Picking out one of the crystals of three elements with a given maximum zone-centre phonon frequency without LO shift

Among 10 crystals of three elements, which one has a maximum zone-centre phonon frequency without LO shift of 191.4 cm⁻¹, within 30.0 cm⁻¹? We calculate the maximum zone-centre phonon frequency without LO shift one candidate at a time with r2SCAN in the unnamed plane-wave code. Earlier calculations provide the mean nearest-neighbour distance for all of the candidates, collected in this table:

| candidate | mean nearest-neighbour distance (Å) |
|---|---|
| TiAl2Ag (P-6m2) | 2.7944 |
| ZnHg2Te3 (Imm2) | 2.7143 |
| Hf3Sn3N8 (P-6) | 2.0340 |
| NbRhIr2 (P4/mmm) | 2.7470 |
| ZnBeS2 (I-42d) | 2.1720 |
| SrAuAs (P6_3/mmc) | 2.8457 |
| Ru2SiGe (P2_1) | 2.4103 |
| In2CdO4 (spinel) | 2.1883 |
| Zn2AgAu (Heusler) | 2.7205 |
| Si3CO8 (C2) | 1.5157 |

Earlier results for crystals of three elements show that a larger mean nearest-neighbour distance mostly goes with a lower maximum zone-centre phonon frequency without LO shift, and we use that to pick the next candidate.

The first candidate is SrAuAs, with a maximum zone-centre phonon frequency without LO shift of 157.3 cm⁻¹. Since that is too low, NbRhIr2, with a smaller mean nearest-neighbour distance of 2.7470 Å, is next. Result: 205.3 cm⁻¹. So NbRhIr2 is our answer, at 205.3 cm⁻¹ against a target of 191.4 cm⁻¹, found in two runs.